This section looks for a longitudinal speed of sound of 3.592 km/s, within 0.200 km/s, among 12 crystals of three elements. We compute the longitudinal speed of sound of each candidate separately, with MACE-MPA-0 in MACE 0.3.16. The known mean atomic mass of the candidates is as follows.

| candidate | mean atomic mass (u) |
|---|---|
| InFeCo2 (Heusler) | 72.13 |
| AlGa2N3 (P3m1) | 34.74 |
| Zr2RuC (P6_3/mmc) | 73.88 |
| In3SbAs2 (I-4m2) | 102.68 |
| AlIn2P3 (P3m1) | 58.26 |
| ScAl3O6 (P-3m1) | 22.19 |
| VMoTe2 (P-3m1) | 100.52 |
| CeNO4 (Cmcm) | 36.35 |
| Zn5CdO6 (P3m1) | 44.61 |
| Hf3Ti2C5 (Immm) | 69.13 |
| ZnBeS2 (P-4m2) | 34.63 |
| SnPb3O (Pm-3m) | 151.26 |

For crystals of three elements, a higher mean atomic mass mostly goes with a lower longitudinal speed of sound. The search uses this trend to pick candidates. First comes Hf3Ti2C5. Its result is 7.175 km/s. This lies above the target. We therefore try In3SbAs2, whose mean atomic mass is higher, at 102.68 u. Its result is 3.667 km/s. This meets the target of 3.592 km/s, so the search ends here.